Search over thickness of a film with (11-20) faces for a given band gap of ScAlInN3 (P3m1)

Using SIESTA 5.4.2 with PBE, a series of runs is made to locate the thickness of a film with (11-20) faces at which the band gap of ScAlInN3 (P3m1) matches 0.430 eV to within 0.020 eV. Each structure had already been relaxed with PBEsol, and these calculations were performed on the resulting geometries. The available runs are restricted to 4.7, 6.2, 7.8 and 9.4 Å.

Run one is made at 4.7 Å and gives 0.000 eV. The first run was made at one end of the range of settings, and its value came out too low. Only settings on one side of it therefore remain, so 6.2 Å was run next, giving 0.369 eV. The last step went the right way but not far enough, so the next run is at 9.4 Å, further on. It gives 0.424 eV. The target is reached to within tolerance, and the search ends.